Which of these 10 crystals that contain phosphorus reaches a band gap of 2.84 eV within 0.10 eV? Running them in turn with PBE0 in VASP 6.6.1. Relaxation was done separately, with PBEsol. Known mean atomic mass for each candidate:

```json
[
  {"candidate": "Ga2InB2P5 (I-4m2)", "mean atomic mass (u)": 43.1},
  {"candidate": "CaTi4P6O24 (R-3)", "mean atomic mass (u)": 22.9},
  {"candidate": "LuNiP (half-Heusler)", "mean atomic mass (u)": 88.2},
  {"candidate": "Ga3InP4 (P-4m2)", "mean atomic mass (u)": 56.0},
  {"candidate": "Ga4As3P (Pc)", "mean atomic mass (u)": 66.8},
  {"candidate": "In2AsP (R3m)", "mean atomic mass (u)": 83.9},
  {"candidate": "Al3AsP2 (Imm2)", "mean atomic mass (u)": 36.3},
  {"candidate": "In6SbAs4P (P3m1)", "mean atomic mass (u)": 95.1},
  {"candidate": "GaIn2AsP2 (P3m1)", "mean atomic mass (u)": 72.7},
  {"candidate": "Sr2InPO6 (Fm-3m)", "mean atomic mass (u)": 41.7}
]
```

We pick using a trend seen before in crystals that contain phosphorus. Those with a higher mean atomic mass mostly have a smaller band gap. The trend is not assumed beyond crystals that contain phosphorus.

1. First calculation, CaTi4P6O24: 5.33 eV.
2. Too high. Next comes GaIn2AsP2, whose mean atomic mass is higher at 72.7 u. Its result is 1.57 eV.
3. Linear estimate: mean atomic mass near 55.9 u. Nearest remaining candidate is Ga3InP4, at 56.0 u. Got 2.93 eV.

Result for Ga3InP4 is 2.93 eV, close enough to 2.84 eV. Search ends after three runs.